The question for Ti4FeS8 (C2/m) is at which pressure its lattice parameter c reaches 7.647 Å, within 0.010 Å. We answer it with PBEsol calculations in SIESTA. We can run the calculations at 0, 2.5, 5 and 10 GPa and at no other settings.

The first run, at 5 GPa, gives 7.750 Å.

So far the result is too high. We know that pressure usually shortens the lattice parameters, so that points to 10 GPa as the next setting. It gives 7.647 Å. Good enough: it is inside the tolerance band around 7.647 Å, so no further runs are needed.